Our aim was to tune the biaxial strain in the (0001) plane until the volume per atom of Ga4TeSe3 (P3m1) came within 0.04 Å³ of 26.02 Å³. All runs were done in the unnamed plane-wave code with PBE+D3(BJ). Only the settings 0, +0.8, +1.6 and +2.4 % were possible for the runs.

We started at 0 % and got 25.74 Å³. So far the value is too low. We know that stretching a crystal usually gives it more volume, so the next step was +1.6 %, which gave 26.29 Å³. A linear estimate based on the last two runs gives about +0.81 %. We ran +0.8 %, as close to that as possible, and obtained 26.02 Å³. This meets the target of 26.02 Å³ within the tolerance, which ends the search.

The table that follows gives each of these runs in the order they were performed.

| strain (%) | volume per atom (Å³) |
|---|---|
| 0 | 25.74 |
| 1.6 | 26.29 |
| 0.8 | 26.02 |